### Setting the volume per atom of CdS (wurtzite) by share of Cd replaced by Hg

Which share of Cd replaced by Hg gives CdS (wurtzite) a volume per atom of 25.084 Å³? A deviation of up to 0.010 Å³ is accepted. The volume per atom is calculated with Stillinger-Weber in LAMMPS 22 Jul 2025. The choice of setting is limited to 0, 33.3, 66.7, 83.3 and 100 %.

At 66.7 %, the result is 25.031 Å³.

This is too low. With a single run the direction is unknown, so we test 83.3 % and get 25.080 Å³.

So 83.3 % is the answer. It gives 25.080 Å³, within tolerance.